Calculations with PET-OMAD-S in UPET 0.3.1 are used to find the pressure at which the lattice parameter c of Pt2Ge (P6_3/mmc) comes to 5.716 Å, within 0.020 Å. For this question the available settings are 0, 5, 10 and 15 GPa. No other values can be computed.

At 0 GPa, the first run yields 5.873 Å. Here the value is too high, and pressure usually shortens the lattice parameters. This points to 10 GPa as the next setting, which yields 5.614 Å. Following a straight line through the last two runs, the target lies near 6.1 GPa. The next run uses 5 GPa, the nearest setting, and gives 5.706 Å. This is close enough to the target to fall within the tolerance, and the search finishes with three runs.